Calculations with PBE+D3, run in VASP, are used here to find which of 9 crystals of three elements has a density of states near the Fermi level of 0.75 states/eV per atom, within a tolerance of 0.02 states/eV per atom, testing one candidate at a time. These calculations start from structures that had already been relaxed, using PBE rather than the method applied here.

To guide the choice, the table below gives the mean atomic mass of each candidate, which is known in advance.

| candidate | mean atomic mass (u) |
|---|---|
| Ag6SnBi (Pmm2) | 122 |
| Si2GeC (R3m) | 35 |
| In3Cu2Ag5 (Pm) | 101 |
| InAg6Bi (Pmm2) | 121 |
| Si4GeC3 (Cm) | 28 |
| Ga2AgS4 (I4/mmm) | 54 |
| BiSbO4 (P-4m2) | 66 |
| In2AgS4 (I4/mmm) | 67 |
| Ga3AsN2 (I-4m2) | 52 |

Among crystals of three elements, a higher mean atomic mass has mostly gone together with a higher density of states near the Fermi level in earlier results, and the search makes use of this.

The calculation for Ga2AgS4, the first candidate, gives 0.60 states/eV per atom. The last result lies below the target, which calls for a higher mean atomic mass. The candidate In2AgS4, at 67 u, yields 0.75 states/eV per atom. The value now falls within the accepted range around the target, so this is the crystal the search was after.